The question is simple to state: what share of Sb replaced by Bi gives MgAgSb (half-Heusler) a lattice parameter a of 6.5150 Å, to within 0.0080 Å? Calculations with PET-OMAD-S in UPET provide the answer. For this question, I am limited to 0, 25, 50, 75 and 100 %.

A run at 75 % comes first, and it yields 6.5928 Å. The value so far is too high, but I do not yet know which way to go. A second run at 25 % gives 6.5110 Å.

That is close enough to the target of 6.5150 Å, and I stop after two runs. To hit 6.5150 Å exactly, interpolation between the runs points to about 27.4 %.